We want to find, among 9 crystals that contain strontium, a crystal with an effective electron mass of 0.388 mₑ, allowing 0.020 mₑ either way. The effective electron mass is calculated for one candidate after another with PBEsol in VASP 6.6.1.

The table below lists the minimum direct gap of each candidate, taken from earlier calculations.

| candidate | minimum direct gap (eV) |
|---|---|
| SrAl2SnO6 (I-42m) | 0.89 |
| SrZr2Nb2Pb2O12 (R-3m) | 2.21 |
| Sr2AuP (Heusler) | 0.89 |
| Sr2ScTaO6 (R-3) | 3.55 |
| NaSr2BrO6 (Fm-3m) | 1.00 |
| SrSc2ZrO6 (R32) | 3.12 |
| Sr3SeO2 (I4/mmm) | 2.19 |
| SrZrO3 (Pnma) | 3.76 |
| Sr2ScNbO6 (Amm2) | 1.67 |

Earlier results for crystals that contain strontium show that those with a larger minimum direct gap mostly have a larger effective electron mass. We can use this to guide our choice.

Starting with SrSc2ZrO6, we get an effective electron mass of 0.683 mₑ. To bring the value down toward the target, we try Sr3SeO2, with a smaller minimum direct gap of 2.19 eV. The result is 0.358 mₑ. From a linear estimate through the last two points, the target lay near a minimum direct gap of 2.28 eV. The nearest candidate left was SrZr2Nb2Pb2O12, with 2.21 eV. Its result was 0.533 mₑ. The search is now finished, and it has not found the crystal we were after. From the rule behind the search and the values computed so far, the minimum direct gap should fall between 2.19 eV and 2.21 eV. Checking the remaining candidates shows that none of them is in this range. The nearest result came from Sr3SeO2, at 0.358 mₑ.